**Looking through crystals that contain mercury for the target minimum direct gap**

Goal: find which of 14 crystals that contain mercury has a minimum direct gap of 0.25 eV, within 0.06 eV. We calculate the minimum direct gap one candidate at a time with r2SCAN in GPAW.

For each candidate, the volume per atom is already known from earlier calculations. The table collects these values.

| candidate | structure | volume per atom (Å³) |
|---|---|---|
| MgZn2HgSe4 | Pmm2 | 25.2 |
| SrHgO2 | R-3m | 20.3 |
| HgZnTe2 | R3m | 31.8 |
| Zn2HgTe2Se | P3m1 | 28.6 |
| ZnHgS2 | Cm | 22.6 |
| Cd2Hg2SeS3 | P3m1 | 26.7 |
| HgZnTe2 | P6_3mc | 31.8 |
| ZnCd2HgSe4 | P3m1 | 27.4 |
| Na2HgSe2 | I4/mmm | 29.6 |
| HgCdTe2 | P6_3mc | 35.3 |
| Zn2Hg3Te4Se | Imm2 | 31.3 |
| BeHg2Te3 | P3m1 | 31.0 |
| HgPbSeS | P3m1 | 32.2 |
| Zn3HgTe2Se2 | Pmm2 | 27.0 |

Among crystals that contain mercury, a larger volume per atom mostly goes with a smaller minimum direct gap, according to earlier results. The search uses this to pick candidates. First candidate: Cd2Hg2SeS3. Its minimum direct gap comes out at 0.43 eV. Too high. We pick ZnCd2HgSe4 with a larger volume per atom of 27.4 Å³ and obtain 0.59 eV. This does not fit the rule of thumb: ZnCd2HgSe4 lands further from the target. Other things besides the volume per atom matter, so we keep searching. We need a lower value and turn to Na2HgSe2, with a larger volume per atom of 29.6 Å³. It returns 1.79 eV. Na2HgSe2 goes the wrong way despite its volume per atom. The volume per atom alone does not decide the outcome, and the search goes on. Since the value is too high, we try HgCdTe2, which has a larger volume per atom (35.3 Å³). Result: 0.27 eV. This crystal fits 0.25 eV, so the search closes after four runs.